Among 11 crystals of space group P-62m, we search for an elastic constant C12 of 135 GPa, with a tolerance of 5 GPa. The elastic constant C12 is calculated for one candidate after another, with MACE-MPA-0 in MACE 0.3.16. The table below lists the mean nearest-neighbour distance of each candidate. These values come from earlier calculations.

| candidate | mean nearest-neighbour distance (Å) |
|---|---|
| AlNi6Sn2 | 2.459 |
| Pd6Si2Ge | 2.486 |
| Hf3As2S3 | 2.582 |
| ScPdSi | 2.626 |
| Ti3V3Si2Ge | 2.523 |
| TaNb5N6 | 2.225 |
| Ni2As | 2.365 |
| LiAg2 | 2.735 |
| MnCuP | 2.337 |
| FeMoB | 2.231 |
| HfRhSi | 2.587 |

I used a trend from earlier results for crystals of space group P-62m. In these, a larger mean nearest-neighbour distance mostly comes with a lower elastic constant C12. Our first candidate is Ti3V3Si2Ge, with a calculated elastic constant C12 of 102 GPa. The value is too low, so the next crystal needs a smaller mean nearest-neighbour distance. We try AlNi6Sn2 (2.459 Å) and get 137 GPa. This is within the tolerance. So this crystal is the one, found after two runs.